Using LDA in GPAW, runs on Y2ScAlO6 (R-3) are made at several values of strain along [0001] under uniaxial stress until the minimum direct gap comes to 4.18 eV, within 0.02 eV. Structural relaxation was carried out separately, with PBEsol, before the present calculations. It should be recorded that runs were possible at -1.6, -0.8, 0, +0.8 and +1.6 % and at no other settings.

At +1.6 %, the result was 4.48 eV. Because the first run was made at the extreme setting and its result was too high, the search can proceed in one direction only. The run at +0.8 % followed and gave 4.41 eV. A linear estimate from the last two results places the target near -1.83 %. The run at -1.6 %, the closest setting available, gave 4.17 eV. This result falls within the accepted tolerance around the target of 4.18 eV. No further setting was tested.

A complete record of the runs, arranged in the order in which they were performed, is given below.

```
strain (%)	minimum direct gap (eV)
1.6	4.48
0.8	4.41
-1.6	4.17
```